The aim is to find the pressure that brings the product of resistivity and mean free path of ZnCu (CsCl type) to 6.87 ×10⁻¹⁶ Ω m², within 0.01 ×10⁻¹⁶ Ω m². Each run is an r2SCAN calculation in the unnamed code. For reference, the available settings are 0, 4, 8 and 12 GPa, and no others.

We begin at 0 GPa, which gives 7.11 ×10⁻¹⁶ Ω m².

A value above the target at the outermost setting leaves settings on one side only. The next, 8 GPa, yields 6.92 ×10⁻¹⁶ Ω m².

The value moved toward the target but did not reach it. Going further, to 12 GPa, gives 6.85 ×10⁻¹⁶ Ω m².

Between 8 GPa and 12 GPa, two adjacent settings, the result passes the target of 6.87 ×10⁻¹⁶ Ω m² without landing within the tolerance. The nearer one is 12 GPa, which gives 6.85 ×10⁻¹⁶ Ω m². A linear estimate places the target at about 10.9 GPa.